Task: find the pressure that brings the Fermi velocity of Hg3Sb (Pmmm) to 9.37 ×10⁵ m/s. The result may deviate by 0.02 ×10⁵ m/s. We compute with PBE in FLEUR MaX-R8.1. The structures used here come from a relaxation with PBEsol. Only the following settings can be computed: 0, 2, 4 and 8 GPa.

First run: at 8 GPa, the value is 9.54 ×10⁵ m/s. An extreme setting was tried first. The value there is too high. Only one direction is left open. Setting 4 GPa is run next. It yields 9.36 ×10⁵ m/s. The target of 9.37 ×10⁵ m/s is met within the tolerance. The search stops here.